### Selection of crystals of space group I4/mmm with a given density of states near the Fermi level

Which of 16 crystals of space group I4/mmm has a density of states near the Fermi level of 0.626 states/eV per atom, within 0.040 states/eV per atom? The density of states near the Fermi level is calculated with vdW-DF-C09 in SIESTA, one candidate at a time. The crystal structures were relaxed beforehand with PBEsol. The known mean atomic mass of the candidates is as follows.

| candidate | mean atomic mass (u) |
|---|---|
| CoNi2Cu2 | 60.68 |
| Ni2Cu2Ir | 87.34 |
| NbNi3 | 67.25 |
| SrNi2Ge2 | 70.05 |
| MnNi2Cu2 | 59.88 |
| Ni3Cu4 | 61.47 |
| Ni2Cu2Ru | 69.11 |
| Fe4Ni | 56.41 |
| BaMn2P2 | 61.83 |
| Ti2VCN2 | 31.12 |
| Ni3Ru4 | 82.91 |
| Ti2NbCN2 | 38.11 |
| Ni2Cu2Rh | 69.48 |
| Ni3Ag4 | 86.79 |
| Fe4Co | 56.46 |
| HfTi2CN2 | 52.37 |

For crystals of space group I4/mmm, earlier results indicate that the density of states near the Fermi level is mostly higher where the mean atomic mass is higher. The choice of candidates follows this.

For the first candidate, Ni2Cu2Ru, the density of states near the Fermi level comes out as 1.331 states/eV per atom.

Being above the target, this calls for a lower mean atomic mass. Ti2NbCN2, at 38.11 u, gives 0.341 states/eV per atom.

Joining the last two results by a straight line gives about 47.03 u as the mean atomic mass for the target. HfTi2CN2, with 52.37 u, is nearest among those left and gives 0.364 states/eV per atom.

The result falls short of the target. The next candidate therefore has a higher mean atomic mass: BaMn2P2 (61.83 u), which gives 0.661 states/eV per atom.

This crystal satisfies the tolerance and is the one looked for, and the search concludes after four runs.